This search looks for the biaxial strain in its plane that gives Mo2Se3S (single layer) a mean nearest-neighbour distance of 2.483 Å, within 0.002 Å. Each run is a calculation with Stillinger-Weber in LAMMPS 22 Jul 2025. The calculations could be run only at -1.5, -0.75, 0, +0.75 and +1.5 %.

The search begins at 0 %, which gives 2.463 Å. The result is too low. Basic physics says that stretching a crystal usually moves its atoms apart. This makes +0.75 % the sensible next setting. It returns 2.473 Å. By a linear estimate, the target lies near +1.50 %. The next run uses the closest setting, +1.5 %. It returns 2.482 Å. It lies within the tolerance of the target. No further run is needed.